Finding the strain along [111] under uniaxial stress at which GaP (zinc blende) reaches a target density

Calculations with LDA in SIESTA 5.4.2 are used to determine the strain along [111] under uniaxial stress at which the density of GaP (zinc blende) equals 4.227 g/cm³, within a tolerance of 0.005 g/cm³. Calculations can be carried out only at the following settings: -2, -1, 0, +1 and +2 %.

The run at -2 % serves as a starting point and gives 4.255 g/cm³. Because the current value is too high and stretching a crystal usually lowers its density, the setting is moved accordingly. The run at 0 % gives 4.202 g/cm³. A linear estimate from the last two runs places the target near -0.9 %. We therefore run at -1 %, the closest setting available, and obtain 4.228 g/cm³. The result falls within the tolerance, and the search stops after three runs.